Among 10 crystals of space group P3m1, we seek one whose shear modulus is 71 GPa, to within 5 GPa. Each candidate is calculated in turn with PBEsol, using VASP 6.6.1. The mean nearest-neighbour distance of each candidate is known from earlier calculations and is listed in the following table.

| candidate | mean nearest-neighbour distance (Å) |
|---|---|
| Ta2VCN2 | 2.16 |
| CaMgCdSb2 | 2.93 |
| TaVN | 2.05 |
| CaPb2SbP | 2.89 |
| AlIn2N3 | 2.02 |
| VSiC2 | 1.90 |
| MgCdTe2 | 2.80 |
| TiTa3N2 | 2.14 |
| MgZn2CdSe4 | 2.49 |
| Cd3HgTe2Se2 | 2.69 |

For crystals of space group P3m1, earlier results indicate that the shear modulus is mostly lower where the mean nearest-neighbour distance is larger. The choice of candidate is guided accordingly.

We begin with MgCdTe2, for which the calculation gives 12 GPa.

This is too low, so a crystal with a smaller mean nearest-neighbour distance is taken next: Cd3HgTe2Se2, with a mean nearest-neighbour distance of 2.69 Å. It gives 14 GPa.

As the result is too low, we proceed to MgZn2CdSe4, whose mean nearest-neighbour distance of 2.49 Å is smaller. The calculation gives 20 GPa.

The result falls short of the target. We therefore turn to Ta2VCN2, whose mean nearest-neighbour distance is smaller at 2.16 Å, and obtain 215 GPa.

The closest result of the search was 20 GPa, obtained for MgZn2CdSe4. It does not complete the exercise, however. The rule applied throughout, combined with the results so far, confines the wanted mean nearest-neighbour distance to the interval from 2.16 Å to 2.49 Å, and no untried candidate has a value there. After four runs, the search is ended without a crystal being found.